For 11 crystals that contain titanium, the density is calculated with PBE in VASP, candidate by candidate, until one reaches 5.35 g/cm³ within 0.20 g/cm³. Already known for every candidate is the mean atomic mass, listed here:

| candidate | mean atomic mass (u) |
|---|---|
| HfTiCr2N4 (P2/m) | 48 |
| TiNb2MoN4 (P-3m1) | 48 |
| ZrHfTi4V2Si8 (Cmmm) | 49 |
| TiW7 (P-4m2) | 167 |
| HfTiN2 (P3m1) | 64 |
| CaZrTiPbO6 (F-43m) | 48 |
| Hf2Ti3C5 (R-3m) | 56 |
| Ti4WMo3C4N4 (P3m1) | 48 |
| Ti2GaC (P6_3/mmc) | 44 |
| ZrTi3Si8 (Amm2) | 38 |
| HfTi2Sn3O9 (P4mm) | 52 |

Among crystals that contain titanium, a higher mean atomic mass mostly goes with a higher density, according to earlier results. This guides the choice of candidates.

Calculation of Ti4WMo3C4N4 comes first and gives 7.76 g/cm³. The result is too high, so the next candidate has a lower mean atomic mass: ZrTi3Si8, with 38 u. It gives 4.24 g/cm³. The last two results define a straight line that meets the target at a mean atomic mass of about 41 u. The nearest remaining candidate, Ti2GaC at 44 u, yields 5.34 g/cm³. The result is close enough to the target, and the search stops at this crystal.